The mean nearest-neighbour distance of Si4Ge5Sn2C (Cm) is to be brought to 2.2925 Å (tolerance 0.0030 Å) by varying the pressure. Each run uses PBE in VASP 6.6.1. Only the following settings are open for runs: 0, 2, 4 and 6 GPa.

First run at 0 GPa: 2.3329 Å.
With the value too high, 2 GPa is taken next, since pressure usually brings the atoms closer together. Obtained: 2.3123 Å.
A straight line through the last two runs reaches the target at about 3.9 GPa. Nearest available setting 4 GPa: 2.2943 Å.
The target was 2.2925 Å, and this result is within tolerance. Done.

Each of the runs above appears in the following table, earliest first.

```
pressure (GPa)  mean nearest-neighbour distance (Å)
0                                            2.3329
2                                            2.3123
4                                            2.2943
```